Candidate by candidate, PBEsol calculations in VASP test 8 films that contain tellurium for an electron affinity within 0.03 eV of 3.35 eV.

The following table collects the band gap of each candidate, as known from earlier calculations.

\begin{tabular}{lrrr}
\hline
candidate & crystal structure & film & band gap (eV) \\
\hline
TlBiTe2(11-20) & R-3m & 4.5 Å & 0.9 \\
Ge2TeS(11-20) & R3m & 10.0 Å & 0.5 \\
In2Te5(100) & I4/m & 12.0 Å & 1.0 \\
BeTe(110) & – & 12 Å, Te at the surface & 1.6 \\
CdTe(110) & zinc blende & 9.3 Å & 1.4 \\
BaTeO3(001) & P2\_1/m & 13.5 Å & 2.4 \\
Pb5TeSe2S2(100) & I4mm & 4.3 Å & 1.5 \\
GeSnTeSe(11-20) & R3m & 8.4 Å & 0.6 \\
\hline
\end{tabular}

In earlier results for films that contain tellurium, candidates whose band gap is larger mostly have an electron affinity that is smaller. This guides which one the search tries.

We begin with BaTeO3(001), which gives 2.72 eV. That is too low, so we pick a crystal with a smaller band gap: Pb5TeSe2S2(100), with 1.5 eV. It gives 3.34 eV. With that, the search finds its crystal and ends.